# Hunting for a particular extinction coefficient at 589 nm among crystals that contain sulfur

Which of 14 crystals that contain sulfur has an extinction coefficient at 589 nm of 0.850, to within 0.100? To find out, the extinction coefficient at 589 nm is calculated for one candidate at a time with PBEsol in VASP 6.6.1.

Previous calculations supply the band gap of all the candidates, gathered in the table below.

```
candidate           band gap (eV)
CuInS2 (P-4m2)              0.000
Al2TeSeS (Cc)               2.452
Al3GaTe2Se2S2 (P1)          1.771
Ba3AsPS8 (P3m1)             1.063
BeS (P4_2/mnm)              3.109
In4Cu4SeS7 (Imm2)           0.000
AlCuS2 (Pmn2_1)             0.360
Ag4TeSe3S2 (Cm)             0.000
Mg2GaAgS4 (I-42m)           2.059
ScAgS2 (I-42d)              1.625
AlGaTeS2 (Imm2)             1.919
Ag4TeS5 (I4/m)              0.000
Ag4TeSe2S3 (C2/m)           0.000
AlGaTeSeS (Cc)              1.819
```

For crystals that contain sulfur, past results indicate that the band gap and the extinction coefficient at 589 nm tend to move in opposite directions. A larger band gap therefore points to a lower extinction coefficient at 589 nm, which informs the next choice. First up is ScAgS2: its extinction coefficient at 589 nm comes out at 0.052. The last result is too low. Going to a smaller band gap means Ba3AsPS8, with 1.063 eV, and its result is 0.109. Since the value is below the target, a crystal with a smaller band gap comes next. AlCuS2, whose band gap is 0.360 eV, yields 0.329. To bring the value up, the next choice has a smaller band gap: CuInS2, at 0.000 eV, giving 0.836. With that result, the search has found its crystal, after four runs.